## Which shear strain between [110] and [001] gives GaP (zinc blende) the minimum direct gap we want

So for GaP (zinc blende), we're looking for the shear strain between [110] and [001] where the minimum direct gap comes out at 2.52 eV, within 0.01 eV. The runs are G0W0@PBE, done in ABINIT 10.8.3. One thing to know: the crystal structures came from an earlier relaxation with PBEsol. Runs are possible at 0, +1.5, +3 and +4.5 %. That's the full list.

Let's begin at 0 %. We get 2.67 eV. The first run used the extreme setting. Its value came out too high. That leaves one direction. We try +1.5 % and get 2.61 eV. Still short of the target. We go further, to +4.5 %. There it's 2.41 eV. Put a straight line through those two points. The target sits at roughly +2.8 %. We run +3 %, the nearest setting, and get 2.51 eV. Close enough to 2.52 eV. We can stop.